## Choosing the pressure that gives TaAgO3 (R-3c) its target density

The density of TaAgO3 (R-3c) is to be brought to 9.32 g/cm³, within 0.02 g/cm³, by choosing the pressure. Each run is a PBEsol calculation in the unnamed plane-wave code. We may carry out runs at -2, -1, 0, 0.3, 0.7, 1.5, 3, 5, 7.5 and 10 GPa and at no intermediate or additional settings.

The first run, at 0 GPa, gives 9.36 g/cm³. At present the value is too high. It is known that pressure raises the density, so the search moves to -2 GPa. This gives 9.26 g/cm³. A straight line through the two latest results meets the target near -0.80 GPa, so the next run is at -1 GPa: 9.31 g/cm³. That lies within the tolerance, and the search is complete after three runs.